# Finding the pressure that gives GaCo4AuS8 (F-43m) a chosen lattice parameter a

Question: at which pressure does the lattice parameter a of GaCo4AuS8 (F-43m) reach 9.6412 Å, within 0.0100 Å? Calculations with PET-OMat-S in UPET 0.3.1 answer it. Runs are possible only at the following settings: 0, 2, 4 and 8 GPa.

Starting at 4 GPa, the result is 9.5921 Å. So far the value is too low, and pressure usually shortens the lattice parameters. Hence the next run uses 0 GPa. Result: 9.7021 Å. A straight line through the last two runs reaches the target at about 2.2 GPa. The nearest available setting is 2 GPa, which gives 9.6449 Å. The result is close enough to 9.6412 Å, and the search is complete after three runs.